In-plane stress of Ti4CN3 (C2/m) as a function of biaxial strain in the (010) plane

At which biaxial strain in the (010) plane does the in-plane stress of Ti4CN3 (C2/m) reach -6.678 GPa, within 1.000 GPa? Calculations with MACE-MPA-0 in MACE 0.3.16 answer this question. Calculations can only be run at -2, -1, +1 and +2 %.

With the first setting, +1 %, the value is 5.476 GPa. It is known that more stretching needs more tensile stress. As the current value is too high, the next setting is -1 %, and it gives -6.019 GPa. The target of -6.678 GPa is met within the tolerance, and no further runs are needed.